The aim is to find, among 12 films with (100) faces, one with an ionisation energy of 4.66 eV, within 0.08 eV. We calculate the ionisation energy for one candidate at a time with PBE in VASP 6.6.1. From earlier calculations, the candidates have the following values of band gap:

```
candidate,crystal structure,film,band gap (eV)
Mg2SnO4(100),Pbam,13.0 Å,1.650
Li2AgSb(100),Cmcm,8.1 Å,0.458
CdSb2(100),Pna2_1,17.0 Å,0.828
Li3AgBrCl3(100),I4mm,7.8 Å,2.773
AlGa4P5(100),Imm2,3.9 Å,1.998
Zn3Cd2TeSe4(100),Imm2,6.3 Å,1.472
AlIn2As3(100),I-4m2,4.3 Å,1.548
InTe(100),I4/mcm,8.6 Å,0.676
Ag3BrCl2(100),Immm,4.0 Å,2.037
Ga6AsP5(100),C2,17.6 Å,1.063
SnO2(100),Pbcn,7.2 Å,1.238
Al2Ga3AsP4(100),Imm2,3.9 Å,2.008
```

Among films with (100) faces, a larger band gap has mostly gone with a higher ionisation energy in earlier results, and the search uses that as a guide.

Starting with Mg2SnO4(100), we get 6.48 eV.

The result is above the target, so the next candidate should have a smaller band gap. Li2AgSb(100), with 0.458 eV, comes out at 3.45 eV.

A linear estimate from the last two results points to a band gap of about 0.934 eV. The closest remaining candidate is CdSb2(100), at 0.828 eV, and it gives 4.46 eV.

A straight line through the last two results puts the target at a band gap of about 0.901 eV. Of the crystals left, Ga6AsP5(100) comes nearest (1.063 eV) and gives 5.21 eV.

This search comes up empty. The results from four runs and the selection rule put the wanted band gap between 0.828 eV and 1.063 eV, and no remaining candidate has a value in that span. For reference, the closest was CdSb2(100) at 4.46 eV.